Search among crystals that contain scandium for a given elastic constant C12

Target: an elastic constant C12 of 150 GPa, within 5 GPa. Candidates: 10 crystals that contain scandium. Method: PET-OMat-S in UPET, one candidate at a time. Earlier calculations provide the mean nearest-neighbour distance for all candidates, as listed here.

```
candidate  structure  mean nearest-neighbour distance (Å)
Sc2AlFeO6        R-3                               1.9668
Sc2MnSiN4      P-6m2                               1.9951
Y3Sc2GaN6       P3m1                               2.3208
MgSc       CsCl type                               3.1149
ScVAlC         P-6m2                               2.3130
ScGaAu        P6_3mc                               2.7050
Sc5GaN6        P-6m2                               2.1335
Rb2KScF6       Fm-3m                               2.3312
ScTaO4        I4_1md                               1.9964
Sc3InC         Pm-3m                               2.4669
```

Among crystals that contain scandium, a larger mean nearest-neighbour distance mostly goes with a lower elastic constant C12. Earlier results show this, and the search uses it.

1. The search begins with MgSc, which gives 42 GPa.
2. Below the target, so we move to a smaller mean nearest-neighbour distance. Sc3InC has 2.4669 Å and gives 42 GPa.
3. This falls short. The next candidate, Sc2AlFeO6, has a smaller mean nearest-neighbour distance of 1.9668 Å. Its result is 150 GPa.

This is the one that was looked for. The search stops after three runs.